The aim is to find the biaxial strain in the (10-10) plane at which the density of Mg6ZnO7 (R-3m) reaches 4.247 g/cm³, within 0.007 g/cm³. This is determined with PET-MAD-S 1.6 calculations in UPET 0.3.1. Runs are available at -2.25, -1.5, -0.75 and 0 % and at no intermediate or further settings.

A first run at -0.75 % results in 4.146 g/cm³.

It is known that stretching a crystal usually lowers its density. With the current value too low, this points to -2.25 % as the next setting. The run gave 4.245 g/cm³. Since this is close enough to 4.247 g/cm³, the search is complete.